Screening crystals that contain oxygen for a target volume per atom

We search 10 crystals that contain oxygen for a crystal whose volume per atom is 20.7 Å³ to within 0.4 Å³. Each candidate is calculated separately with HSE06+D3, using VASP.

The following table lists the candidates together with their known mean atomic mass.

```
candidate             mean atomic mass (u)
CdH14C14N2Cl2O (P-1)                    12
CO2 (Pa-3)                              15
Ba3PbO4 (Amm2)                          85
BaO (rock salt)                         77
H3C4O (P2_1/c)                           8
PH2C8OF3 (P-1)                          13
H15C14SO (P-1)                           7
H2C10SO2F4 (P-1)                        14
H2SeC10O2F4 (P-1)                       16
ZrMo2O8 (P-3m1)                         37
```

Among crystals that contain oxygen, a higher mean atomic mass has mostly gone with a larger volume per atom in earlier results. This guides which candidate to try next.

We start with PH2C8OF3, which gives 12.2 Å³. The result lies below the target, so we pick BaO, whose mean atomic mass of 77 u is higher. Its result is 20.9 Å³. The result is within the tolerance, so this is the crystal we were looking for.